Here's the question. We have 11 crystals of space group P-43m. Which one has a Young's modulus of 527.05 GPa, within 10.00 GPa? We calculate the Young's modulus with r2SCAN in GPAW, one candidate at a time. First, the volume per atom of each candidate. These come from earlier calculations.

| candidate | volume per atom (Å³) |
|---|---|
| Li3SbTe4 | 39.4 |
| AlIn3P4 | 24.3 |
| Ge5C3 | 14.4 |
| Li3SbS4 | 29.0 |
| Si3C5 | 9.2 |
| Al4As3P | 22.3 |
| Ga3InAs4 | 24.2 |
| In4SbAs3 | 30.0 |
| Si7Ge | 20.5 |
| ZnCd3Te4 | 33.2 |
| Mg4Se3S | 25.4 |

Earlier results for crystals of space group P-43m show a pattern. Those with a larger volume per atom mostly have a lower Young's modulus. We use that to pick the next candidate.

1. Start with Li3SbTe4. It comes out at 8.53 GPa.
2. Below target. Next is Ge5C3, whose volume per atom is smaller, at 14.4 Å³. We get 257.38 GPa.
3. Too low. So next we want a smaller volume per atom. That's Si3C5, at 9.2 Å³. It gives 531.91 GPa.

That matches 527.05 GPa. This is the one. It took three runs.